## Finding a target ionisation energy among films with (010) faces

Goal: which of 11 films with (010) faces has an ionisation energy of 5.1 eV, within 0.1 eV? Ionisation energy calculated one candidate at a time, with LDA in VASP. Before these runs, all structures were relaxed with PBE.

Below is the band gap for every candidate, taken from earlier calculations.

```
candidate,crystal structure,film,band gap (eV)
Ba2Sn(010),Pnma,11.4 Å,0.2
NbVO5(010),Cm,7.5 Å,1.9
InAlN2(010),Pmc2_1,5.8 Å,1.1
Cu2GeS3(010),Cc,11.3 Å,0.3
SiGeO4(010),Cmmm,9.3 Å,1.8
TiO2(010),Pnma,3.8 Å,3.4
BiSeI(010),Pnma,8.4 Å,1.8
KYC4(010),C2/m,9.7 Å,2.3
GaInN2(010),Pmc2_1,11.8 Å,0.5
ZrO2(010),P2_1/c,5.2 Å,2.3
Ge2SnTe3(010),Cm,6.5 Å,0.5
```

For films with (010) faces, a larger band gap mostly goes with a higher ionisation energy. That is from earlier results. We use it to pick the next candidate.

Run 1 is Ba2Sn(010). Its ionisation energy comes out at 2.7 eV. Too low a result points to a larger band gap, and SiGeO4(010), at 1.8 eV, is calculated next, yielding 7.9 eV. Linear estimate for band gap: 0.9 eV. InAlN2(010) is closest among those left, with 1.1 eV. Value 5.5 eV. The value is too high. With a smaller band gap of 0.5 eV, Ge2SnTe3(010) is next and gives 5.1 eV. So this crystal meets the target of 5.1 eV. Search finished after four runs.